The question for Al4CoNiRh2 (P4/mmm) is this: at which share of Al replaced by Ti does its lattice parameter a come to 6.20 Å, within 0.02 Å? Calculations with PET-OMat-S in UPET 0.3.1 will tell us. We should keep in mind that runs are possible only at 0, 25, 50, 75 and 100 %.

The first run, at 50 %, gives 6.02 Å. The value is below the target, but from one run alone we cannot tell in which direction to go. A second run at 75 % gives 6.12 Å. A linear estimate from the last two runs places the target near 95 %. The nearest setting we can use is 100 %, and there the calculation gives 6.20 Å. This meets the target of 6.20 Å within the tolerance, which brings the search to an end.